In this example we search among 13 crystals that contain cadmium. The goal is a volume per atom of 36.6 Å³, within 0.8 Å³. We run PBE calculations in VASP 6.6.1, one candidate after another. Each candidate has a known mean atomic mass. The following table lists them.

| candidate | mean atomic mass (u) |
|---|---|
| CdHg2Te3 (P3m1) | 149.4 |
| BaCd2AsP (P4mm) | 93.6 |
| Zn3CdSe4 (R3m) | 78.1 |
| SrCdF4 (R-3m) | 46.0 |
| La2CdSe4 (I-42d) | 100.9 |
| Cs2CdHgH6 (Fm-3m) | 58.5 |
| CdNiSi2O6 (C2/c) | 32.3 |
| Be3Cd3Se2S4 (P3m1) | 54.2 |
| CdCuGe2O6 (R3) | 41.7 |
| CaZnCd2O4 (P1) | 49.3 |
| Mg7CdO8 (P2/m) | 25.7 |
| Cd4IN6Cl (C2) | 58.0 |
| Cd2TeSe (Amm2) | 107.8 |

We can use earlier results for crystals that contain cadmium. In these, a higher mean atomic mass usually comes with a larger volume per atom. So the mean atomic mass helps us choose.

The first candidate is Be3Cd3Se2S4. Its volume per atom comes out as 21.0 Å³.

The result is below what we want. We turn to Cd2TeSe, which has a higher mean atomic mass of 107.8 u. Its calculation gives 28.6 Å³.

The target is higher than this. We move to a crystal with a higher mean atomic mass. That is CdHg2Te3, at 149.4 u. The result is 36.7 Å³.

So this crystal matches the target of 36.6 Å³. We can stop the search now.